The biaxial strain in the (11-20) plane at which MoSe2 (P6_3/mmc) reaches a chosen volume per atom

For MoSe2 (P6_3/mmc), the volume per atom is to be brought to 19.4 Å³, within 0.1 Å³, by choosing the biaxial strain in the (11-20) plane. Calculations with MACE-MPA-0+D3(BJ) in MACE at different settings settle the question. Calculations are available only at -3, -1.5, 0, +1.5 and +3 %, so the answer has to be chosen from among these settings.

The first run, at 0 %, gives 20.4 Å³. We know that stretching a crystal usually gives it more volume. With the value so far too high, this tells us to continue with −3 %, and that run yields 19.4 Å³. That is close enough to the target, and the search is complete after two runs.